## Search over biaxial strain in the (0001) plane for the wanted mean nearest-neighbour distance of Zn2GaIn3O8 (R-3m)

For Zn2GaIn3O8 (R-3m), we are looking for the biaxial strain in the (0001) plane that gives a mean nearest-neighbour distance of 2.052 Å within 0.002 Å. Each run is a PBEsol calculation in VASP. Runs are only possible at -2.4, -1.2, 0, +1.2 and +2.4 %.

Starting from 0 %, we get 2.041 Å. So far the result is too low. Since stretching a crystal usually moves its atoms apart, we moved to +2.4 % next, and that gave 2.057 Å.

Following a straight line through the last two runs, the target should be near +1.7 %. At +1.2 %, the nearest setting available, we get 2.051 Å. That is within the tolerance, so the search ends here after three runs.